**Tuning the minimum direct gap of Si5Ge (Imm2) by pressure**

This section determines, by PBE+SOC calculations in GPAW 26.7.0, the pressure for which the minimum direct gap of Si5Ge (Imm2) is 0.914 eV, within 0.007 eV. Before these calculations, the structures had been relaxed with PBEsol. The setting can take only the values 0, 2, 4, 6 and 8 GPa, and no others are available for calculation.

At 2 GPa, the first run yields 0.985 eV. This value is too high, and a single run does not show which way to go. A second run is therefore made at 6 GPa, giving 0.916 eV. As this is within the tolerance of the target value, no further runs were made. The search required two runs.